## Crystals that contain palladium: search for a prescribed longitudinal speed of sound

Among 12 crystals that contain palladium, which one has a longitudinal speed of sound of 5.17 km/s, to within 0.02 km/s? Candidates are calculated one after the other with MEAM in LAMMPS. The following table lists the candidates and their known mean atomic mass.

```
candidate,mean atomic mass (u)
Ni2Pd (I4/mmm),75
Ni3Pd (P6_3/mmc),71
Ni7Pd (P2/m),65
NiPd (P4/mmm),83
FePd (P3m1),81
V4Pd5 (I4/mmm),82
NiPd (P4mm),83
AlPd8 (I4/mmm),98
FePd (NiAs type),81
Ni3Pd2 (C2/m),78
Ni3Pd (Cmmm),71
Ni3Pd (Pmmm),71
```

In earlier results for crystals that contain palladium, those with a higher mean atomic mass have mostly shown a lower longitudinal speed of sound. The search makes use of this relation when selecting candidates. For FePd (NiAs type), the first crystal considered, the calculation gives 4.91 km/s. This is too low, so a crystal with a lower mean atomic mass is chosen next: Ni2Pd, with a mean atomic mass of 75 u. It gives 5.34 km/s. The straight line through the two latest results reaches the target at a mean atomic mass near 77 u. Ni3Pd2, whose mean atomic mass of 78 u is the closest among those left, gives 5.18 km/s. With this result the search is complete after three runs. The crystal matches 5.17 km/s within the tolerance.